Finding the biaxial strain in the (11-20) plane that gives ZnS (P6_3mc) the wanted band gap

This page tracks a search: what biaxial strain in the (11-20) plane brings the band gap of ZnS (P6_3mc) to 3.019 eV, to within 0.020 eV? The calculations use HSE06 in VASP. We pick the answer from -2.4, -1.2, 0, +1.2 and +2.4 %, because those are the only settings we can run.

We start at +1.2 % and get 3.178 eV.

Since the value is too high and one point gives no direction, we add a run at 0 %, which yields 3.323 eV.

Fitting a straight line to the last two runs puts the target near +2.5 %. We take +2.4 %, the closest setting, which yields 3.020 eV.

That hits the target. The search ends at +2.4 % with 3.020 eV, after three runs.